## Selecting from crystals of space group R3 a crystal with a chosen band gap

Here the search runs over 13 crystals of space group R3. The aim is a band gap of 5.6 eV, within 0.2 eV, and each candidate is calculated separately with r2SCAN+rVV10 in VASP.

We begin from the formation energy of the candidates, available from earlier calculations and listed below.

```
candidate    formation energy (eV/atom)
Mg2SiSnO6                       -2.7300
Mg2AsPSe6                       -0.6665
SnPb3O6                         -1.4167
Mn2P2Se3S3                      -0.6201
Ni2P2Se3S3                      -0.3755
Ni2Bi2Se3S3                     -0.2843
PtIClO8                          0.0537
GeSn3O6                         -1.6429
Ru4Si3Ge                        -0.5625
Mg2SiGeO6                       -2.7568
Ni2Sb2Se3S3                     -0.2300
Ni2As2Se3S3                     -0.1649
Co2P2Se3S3                      -0.2959
```

Earlier results for crystals of space group R3 show that those with a higher formation energy mostly have a smaller band gap. This guides the choice of the next candidate. For Ru4Si3Ge, the first candidate, the calculation gives a band gap of 0.2 eV. To bring the value up, we move to a lower formation energy and take Mg2SiGeO6, at -2.7568 eV/atom. The calculation gives 5.5 eV. The result meets the target of 5.6 eV within the tolerance, and this crystal is the one sought.